## Setting the band gap of Si2P2O (Cmc2_1) by biaxial strain in the (001) plane

Task: find the biaxial strain in the (001) plane at which the band gap of Si2P2O (Cmc2_1) reaches 1.751 eV, within 0.020 eV. Calculations use TPSS in VASP 6.6.1. Before these calculations, the structures were relaxed with PBE. Results can be obtained only for -2, -1, 0, +1 and +2 %.

First run, at 0 %: 1.633 eV. Below target. We try -1 % to learn which way to move. It gives 1.547 eV. By a straight line through the last two results, the target lies at about +1.4 %. Closest setting: +1 %. It gives 1.701 eV. A straight line through the last two runs reaches the target at about +1.6 %. The nearest available setting is +2 %. It gives 1.757 eV. This is within the tolerance. The search ends after four runs.